**Finding the strain along [100] under uniaxial stress that gives Mg2SiO4 (Pnma) a desired volume per atom**

At which strain along [100] under uniaxial stress does the volume per atom of Mg2SiO4 (Pnma) come to 10.637 Å³, within 0.010 Å³? We settle this by calculations with SevenNet-0 in SevenNet. Calculations are available only at the following settings: -1.6, -0.8, 0, +0.8 and +1.6 %.

The search opens with a run at 0 %, which gives 10.713 Å³. With the result too high, we can rely on a simple physical fact: stretching a crystal usually gives it more volume. The setting that this suggests next is -1.6 %, and it gives 10.616 Å³. The runs at -1.6 % and 0 % fall on either side of the target. A run at -0.8 %, between the two, gives 10.664 Å³. Between -1.6 % and -0.8 % the result passes through 10.637 Å³, but no available setting lies close enough to it. The best we can offer is -1.6 %, which gives 10.616 Å³. If the results change linearly between the two settings, the target would be met at about -1.25 %.